Aim: the share of Mg replaced by Cd that brings the mean nearest-neighbour distance of MgZnO2 (R3m) to 2.019 Å, within 0.004 Å. Method: SevenNet-l3i5 in SevenNet 0.13.0. The protocol allows runs at 0, 33.3, 66.7 and 100 % and at no other settings.

My first calculation is at 0 %, with a result of 1.995 Å. I began at the extreme setting of the range. That result fell short of the target, which leaves only the settings on one side. With 33.3 % I get 2.007 Å. A straight line through the last two runs reaches the target at about 67 %. The nearest available setting is 66.7 %, which gives 2.027 Å. The search ends without a match. Neighbouring settings 33.3 % and 66.7 % bracket the target of 2.019 Å, yet both results stay outside the tolerance. I record 66.7 % as the closest, with 2.027 Å, and note that linear interpolation puts the target at about 53 %.

Below, the runs described in this protocol are given in the order in which I made them.

| share replaced (%) | mean nearest-neighbour distance (Å) |
|---|---|
| 0 | 1.995 |
| 33.3 | 2.007 |
| 66.7 | 2.027 |